We want to find the strain along [110] under uniaxial stress at which NiSi2 (fluorite) has a Fermi velocity of 6.42 ×10⁵ m/s, allowing a tolerance of 0.02 ×10⁵ m/s. The calculations use PBE in FLEUR MaX-R8.1. These calculations start from structures that had previously been relaxed with PBEsol. The available settings for this search are -3, -2, -1 and 0 %, so the answer has to be taken from these alone.

We begin at -1 %, which yields 6.53 ×10⁵ m/s. That result is too high. To see which direction lowers it, a second run is made at -3 %, giving 6.30 ×10⁵ m/s. From a straight line through the latest two values, the target falls at roughly -2.0 %. Running the nearest setting, -2 %, gives 6.42 ×10⁵ m/s. The search is therefore complete after three runs.